## LaS (rock salt): solving for the biaxial strain in the (001) plane that yields a given volume per atom

Goal of this workflow: a volume per atom of 25.500 Å³ (within 0.050 Å³) for LaS (rock salt), reached by adjusting the biaxial strain in the (001) plane. Each run is an r2SCAN calculation in the unnamed plane-wave code. Only the following settings are available for runs: -2.4, -1.6, -0.8 and 0 %.

The first run, at -2.4 %, gives 24.456 Å³.

The current result is too low. It is known that stretching a crystal usually gives it more volume, so the search continues with -0.8 %. This gives 25.166 Å³.

Going by a straight line through the two latest results, the target should be at roughly -0.05 %. So we take 0 %, the nearest available, and obtain 25.523 Å³.

Since the value is within the tolerance, the workflow stops at this point.